Volume per atom of ZrGeO4 (P-4m2) as a function of pressure

At which pressure does ZrGeO4 (P-4m2) reach a volume per atom of 10.321 Å³, to within 0.050 Å³? This is settled by rigid-ion Morse calculations run in LAMMPS. Runs can be done at 0, 3, 6 and 12 GPa only.

At 12 GPa, the first calculation returns 9.930 Å³.

Current result is too low, and pressure lowers the volume per atom. That points to 3 GPa, which comes out at 10.606 Å³.

The target should fall at about 6.8 GPa, going by a straight line through the last two runs. 6 GPa is the nearest available choice and gives 10.341 Å³.

Close enough to 10.321 Å³. Done after three runs.